## Matching a chosen maximum zone-centre phonon frequency without LO shift within a set of crystals of space group P3m1

We calculate the maximum zone-centre phonon frequency without LO shift of 12 crystals of space group P3m1 with PET-OMat-S+D3(BJ) in UPET, one candidate at a time, until one comes within 10.0 cm⁻¹ of 217.7 cm⁻¹.

The table below lists the mean atomic mass of each candidate, which is already known.

| candidate | mean atomic mass (u) |
|---|---|
| ZnCdHgSe3 | 102.55 |
| GaInBP3 | 48.05 |
| Mo4Te3Se4S | 92.88 |
| BaBeSe2 | 76.07 |
| BaBeTe2 | 100.39 |
| CaMg2BiP | 65.73 |
| MgCdSeS | 61.94 |
| Ga5InSb3As3 | 87.79 |
| Ga3InTeSe3 | 86.06 |
| Al3As2P | 43.63 |
| Ga4Te2SeS | 80.64 |
| BaBeS2 | 52.62 |

The search draws on a trend seen in earlier results for crystals of space group P3m1: a higher mean atomic mass mostly comes with a lower maximum zone-centre phonon frequency without LO shift.

The first candidate is BaBeTe2, and its maximum zone-centre phonon frequency without LO shift comes out at 426.7 cm⁻¹. The result is above the target. Next is ZnCdHgSe3, whose mean atomic mass is higher at 102.55 u, and it comes out at 221.7 cm⁻¹. This is the crystal we were looking for, and the search ends here.